**Adjusting biaxial strain in the (001) plane to set the density of GaAlN2 (Cm)**

The question was at which biaxial strain in the (001) plane the density of GaAlN2 (Cm) reached 4.87 g/cm³, within 0.01 g/cm³. It was answered with PET-MAD-S 1.6 calculations in UPET. Runs were available for -2.4, -1.6, -0.8 and 0 %, and only for these.

At -1.6 %, the starting point, the result was 4.85 g/cm³.

It is known that stretching a crystal usually lowers its density. With the value too low, -2.4 % was chosen next and gave 4.91 g/cm³. The search ended without a setting within the tolerance. Settings -2.4 % and -1.6 %, which were neighbours, gave results on either side of 4.87 g/cm³. -1.6 % came closest with 4.85 g/cm³. Linear interpolation between them placed the target at about -1.87 %.